Search over strain along [010] under uniaxial stress for a target uniaxial stress in TaNbP2 (Pmm2)

For TaNbP2 (Pmm2), we look for the strain along [010] under uniaxial stress that gives a uniaxial stress of −5.61 GPa within 0.50 GPa, using PBEsol calculations in VASP 6.6.1. The setup permits runs at -2, -1, +1 and +2 %. No intermediate or further settings enter the calculation.

Starting at +1 %, we find 2.65 GPa. So far the value is too high. We know that more stretching needs more tensile stress. The next run therefore uses −1 % and returns −2.65 GPa. The last two runs define a line that meets the target at roughly −2.1 %. We take the nearest setting, −2 %, and get −5.33 GPa. The value falls within the tolerance. We stop the search.